## Finding a target maximum zone-centre phonon frequency without LO shift among crystals that contain phosphorus

Among 12 crystals that contain phosphorus, the question is which has a maximum zone-centre phonon frequency without LO shift of 639.8 cm⁻¹, within 10.0 cm⁻¹. To answer it, candidates are calculated in turn with PBEsol in VASP 6.6.1. Each candidate's mean atomic mass is known from the start and appears in the following table.

```
candidate   structure  mean atomic mass (u)
NiP2             Pa-3                  40.2
Ga3Sb2P          Imm2                  80.6
Cs2AgPCl6       Fm-3m                  61.7
AlIn2As2P          Cm                  72.9
AlIn2P3         P-3m1                  58.3
Al5SbAs2P2       Imm2                  46.8
MgP2O6       P4_2/mnm                  20.2
Ga5SbP4         I-4m2                  59.4
In4AsP3          Amm2                  78.4
Al4PN3             Cm                  22.6
BaPd2SbP         P4mm                 100.6
AlIn3As3P        P3m1                  78.4
```

Earlier data on crystals that contain phosphorus show a tendency that helps here. Those with a higher mean atomic mass mostly have a lower maximum zone-centre phonon frequency without LO shift, and the next candidate is chosen accordingly. We begin with NiP2. Its maximum zone-centre phonon frequency without LO shift comes out as 475.3 cm⁻¹. The value is too low. A lower mean atomic mass should help, so MgP2O6 (20.2 u) is next. Its result is 978.0 cm⁻¹. Since the result lies above the target, we turn to a crystal with a higher mean atomic mass. This is Al4PN3, at 22.6 u, and it gives 641.8 cm⁻¹. The search ends with this crystal, after three runs.